Candidates: 9 crystals of space group Fm-3m. Target Young's modulus: 222 GPa, within 6 GPa. Method: PBE in the unnamed plane-wave code, one candidate at a time. The table lists the mean nearest-neighbour distance for each candidate. The values come from earlier calculations.

```
candidate  mean nearest-neighbour distance (Å)
Sr2MgReO6                               2.1148
Ta3Mo                                   2.8345
Cs2HfCl6                                2.7683
Lu2Sc6CN                                2.5011
NaYZr2O6                                2.2292
NiCu6Pt                                 2.5959
BaSrTi2O6                               2.1546
Ba2NbRuO6                               2.1906
Ba2ZrNbO6                               2.2353
```

Among crystals of space group Fm-3m, a larger mean nearest-neighbour distance mostly goes with a lower Young's modulus. Earlier results show this. The choice of candidate follows it. The opening candidate, BaSrTi2O6, yields 266 GPa. The result is too high. Next is NaYZr2O6, with a larger mean nearest-neighbour distance (2.2292 Å). It gives 202 GPa. By a linear estimate, the target lies near a mean nearest-neighbour distance of 2.2059 Å. The next candidate is Ba2NbRuO6 (2.1906 Å), the closest left. It gives 218 GPa. This crystal fits the requirement. No further candidates are needed.